### Finding a target formation energy among crystals that contain tantalum

We looked for a crystal among 13 crystals that contain tantalum whose formation energy is -1.059 eV/atom, within 0.080 eV/atom, calculating one candidate at a time using HSE06 in VASP. Earlier calculations give the following values of mean nearest-neighbour distance for the candidates.

```
candidate,structure,mean nearest-neighbour distance (Å)
TaTlF8,Amm2,1.9914
TaNbAs2,Imm2,2.5995
TaCo2Ru,P4/mmm,2.5976
TaIrSi,half-Heusler,2.5548
NaTaO2,P6_3/mmc,2.1874
TaP,I4_1md,2.5135
TaIrSn,half-Heusler,2.6735
ScTaSn2O6,Fm-3m,2.1619
Ba2TaAsO6,Fm-3m,2.1918
TaInO4,P2/c,1.9615
Ta2O5,C2/c,1.8897
TaNbC2,P-6m2,2.2231
BaTaNO2,P4mm,2.1174
```

The choice is guided by earlier results for crystals that contain tantalum. In these, crystals with a larger mean nearest-neighbour distance mostly also have a higher formation energy. The search begins with ScTaSn2O6, which gives -2.288 eV/atom. The result lies below the target. We therefore moved to a larger mean nearest-neighbour distance and tried TaP (2.5135 Å), which gives -1.100 eV/atom. This crystal meets the target of -1.059 eV/atom and is the one we wanted. The search took two runs.